Calculations with PBEsol+D3(BJ) in GPAW were made for one candidate after another, to find among 8 crystals that contain indium one with an effective hole mass of 0.108 mₑ within 0.005 mₑ. The crystal structures had been relaxed beforehand with r2SCAN+D3(BJ). Values of the band gap, taken from earlier calculations, were available for all candidates and are listed below.

```
candidate          band gap (eV)
Ga3InSe4 (P2_1/m)            0.7
InSe (C2/m)                  0.9
In8Te2Se3S3 (Cm)             0.4
Ga3In5Se8 (P3m1)             0.4
InSe (P-6m2)                 0.3
GaInS2 (P6_3mc)              1.0
In4Se3S (P3m1)               0.4
GaIn3S4 (P3m1)               0.7
```

Among crystals that contain indium, a larger band gap had mostly gone with a larger effective hole mass in earlier results, and the candidates were chosen accordingly.

GaInS2 was calculated first and gave 0.321 mₑ.

Since the value was above the target, the search moved to a smaller band gap with InSe (P-6m2), at 0.3 eV, which gave 0.108 mₑ.

This crystal was the one sought, and no further candidates were examined.